Suppose we need the density of Zr10SiSb6As (P-31m) to be 7.95 g/cm³, within 0.01 g/cm³. We find the strain along [0001] under uniaxial stress that achieves this by calculating with LDA in VASP 6.6.1 at one setting after another. Runs were not possible at arbitrary settings. We could use -1, 0, +1 and +2 % and no others.

We begin at 0 % and obtain 7.99 g/cm³.

The result so far is too high. Since stretching a crystal usually lowers its density, the next setting should lie on the side that corrects this, so we ran +2 %, which gave 7.91 g/cm³.

From a linear estimate based on the last two runs, about +1.0 % should reach the target. The closest setting available is +1 %, giving 7.95 g/cm³.

This meets the target within the tolerance, and the search stops here. All together, three runs were made.

The table below lists every run described above, in the order in which it was made.

```json
[
  {"strain (%)": 0, "density (g/cm³)": 7.99},
  {"strain (%)": 2, "density (g/cm³)": 7.91},
  {"strain (%)": 1, "density (g/cm³)": 7.95}
]
```